# Search over pressure for a target change in volume per atom of HfSn3O8 (I-42m)

For HfSn3O8 (I-42m), the pressure is sought at which the change in volume per atom equals -1.266 % to within 0.200 %. The runs were made in VASP with r2SCAN. Runs are possible at 2.5, 5, 7.5 and 10 GPa and at no other settings.

A first run was made at 7.5 GPa, giving -3.768 %.

As the value is too low and the direction could not yet be judged, a second run was carried out at 5 GPa. A value of -2.614 % was obtained.

Drawing a straight line through the last two results gives about 2.1 GPa for the target. At 2.5 GPa, the nearest setting available, -1.361 % was found.

As the target is reached within the tolerance, the search is stopped. Three runs were made in all.